**Which of the films with (100) faces has the wanted ionisation energy**

Calculations with HSE06@PBE in GPAW 26.7.0, one candidate at a time, should find which of 15 films with (100) faces has an ionisation energy of 5.29 eV within 0.20 eV. Before these calculations, the crystal structures were relaxed with PBEsol. Earlier calculations provide the following values of the band gap for the candidates.

| candidate | crystal structure | film | band gap (eV) |
|---|---|---|---|
| Al2InP3(100) | I-4m2 | 5.9 Å | 1.1 |
| GaInO3(100) | C2/m | 12.7 Å | 3.4 |
| YAgTe2(100) | P-42_1m | 6.9 Å | 2.1 |
| MgF2(100) | rutile | 6.9 Å | 8.7 |
| Hf2SO3(100) | – | 10 Å, S at the surface | 2.6 |
| Ba2ZrS4(100) | I4/mmm | 7.4 Å | 2.0 |
| CdPb3Te4(100) | C2/m | 7.3 Å | 0.8 |
| MgGeO3(100) | Pnma | 10.3 Å | 3.8 |
| YTaO4(100) | P2_1 | 10.2 Å | 4.9 |
| Zn2HgSe3(100) | Imm2 | 8.2 Å | 2.2 |
| SrCdSbF(100) | P4/nmm | 4.4 Å | 0.9 |
| HfGeO4(100) | Cmmm | 13.0 Å | 2.8 |
| BaCa2As2(100) | Cmc2_1 | 4.6 Å | 1.3 |
| SrBrF(100) | P4/nmm | 6.3 Å | 4.9 |
| Al5AsP4(100) | I-4 | 8.7 Å | 1.2 |

Earlier results for films with (100) faces guide the search. In these crystals, the ionisation energy is mostly higher when the band gap is larger. The search starts with Ba2ZrS4(100), whose ionisation energy comes out as 4.91 eV. The value falls short, so the search moves to a larger band gap. Zn2HgSe3(100), at 2.2 eV, returns 6.18 eV. Too high, so we pick a crystal with a smaller band gap, namely YAgTe2(100) at 2.1 eV. It yields 5.79 eV. The results collected so far and the rule behind the search point to a band gap between 2.0 eV and 2.1 eV. The untried candidates do not reach into this window, so the search closes without a find. Of the crystals computed, Ba2ZrS4(100) comes closest, with 4.91 eV.